**Finding the biaxial strain in the (0001) plane that gives Lu2YSc3O9 (P3m1) a chosen in-plane stress**

This protocol describes a search for the biaxial strain in the (0001) plane at which the in-plane stress of Lu2YSc3O9 (P3m1) equals −7.939 GPa within 1.000 GPa. All runs use r2SCAN in VASP. No settings other than -3, -1.5, +1.5 and +3 % can be used for a run.

We start at −3 % and obtain −10.042 GPa. Known from physics: more stretching needs more tensile stress. With the current value too low, the search moves to +1.5 % and obtains 4.383 GPa. The runs at −3 % and +1.5 % lie on either side of the target. A run at −1.5 %, between them, gives −4.926 GPa. The search ends without a match. The settings −3 % and −1.5 % are neighbours, and the target of −7.939 GPa lies between their results, but neither result is within the tolerance. The closer of the two is −3 %, with −10.042 GPa. A straight line between the two results reaches the target at about −2.4 %.

The table that follows records each run in turn, in the order of execution.

<table>
<tr><th>strain (%)</th><th>in-plane stress (GPa)</th></tr>
<tr><td>−3</td><td>−10.042</td></tr>
<tr><td>1.5</td><td>4.383</td></tr>
<tr><td>−1.5</td><td>−4.926</td></tr>
</table>